## Finding the biaxial strain in the (0001) plane that gives Y3AlNiS7 (P6_3) a chosen mean nearest-neighbour distance

The task here is to find the biaxial strain in the (0001) plane that brings the mean nearest-neighbour distance of Y3AlNiS7 (P6_3) to 2.4247 Å, with a tolerance of 0.0007 Å. The answer comes from calculations with PBE using Quantum ESPRESSO. Calculations are available only at the following settings: -2, -1, 0 and +1 %.

At 0 %, the first calculation gives 2.4299 Å. The value so far is too high. Since stretching a crystal usually moves its atoms apart, the next setting should lie on the side this indicates, so we try -2 %. It gives 2.4204 Å.

A linear estimate from the last two runs puts the target at about -1.1 %. The nearest setting we can use is -1 %, and it gives 2.4246 Å. That is close enough to 2.4247 Å, and the search stops after three runs.